We want the mean nearest-neighbour distance of CsAgO (I4/mmm) to equal 2.350 Å, within 0.003 Å. The setting we vary is the biaxial strain in the (001) plane. Each run is a PET-MAD-S 1.6 calculation in UPET. Keep in mind that only a few settings are available. They are -2, -1, 0, +1 and +2 %.

At 0 %, the first calculation yields 2.361 Å.

The current value is too high. Here the physics helps, since stretching a crystal usually moves its atoms apart. The next setting is therefore -1 %. It gives 2.349 Å.

This result is within the tolerance. No more runs are needed.

We can also estimate the exact setting. Interpolating between the runs, exactly 2.350 Å is reached at about -0.92 %.